# Finding the right strain along [11-20] under uniaxial stress for a chosen minimum direct gap in TiGeO4 (P-3m1)

Calculations with PBEsol, run in SIESTA, are used to find the strain along [11-20] under uniaxial stress that brings the minimum direct gap of TiGeO4 (P-3m1) to 2.83 eV, allowing 0.01 eV either way. The calculations can only be run at a fixed set of settings, however: 0, +0.75, +1.5 and +2.25 %.

The opening run is made at 0 % and returns 2.89 eV. The search began at an extreme setting, and the result came out too high. That leaves settings on one side only. Trying +1.5 % next gives 2.76 eV. The linear estimate from the two latest runs is about +0.69 %. Running at +0.75 %, the nearest possible setting, gives 2.83 eV. Close enough to the target of 2.83 eV, that result ends the search.